# Search over biaxial strain in the (0001) plane for a target band gap in Mg2ZnO3 (P-3m1)

We looked for the biaxial strain in the (0001) plane at which Mg2ZnO3 (P-3m1) has a band gap of 3.122 eV, to within 0.020 eV, using LDA in CP2K. Only the settings -2, -1, 0, +1 and +2 % were available for the runs.

A first run was made at -2 % and gave 3.202 eV.

After the first run at the end of the range gave too high a value, the only settings left were on one side of it. We ran -1 % next. The result was 3.124 eV. That result met the target of 3.122 eV, and no further runs were made.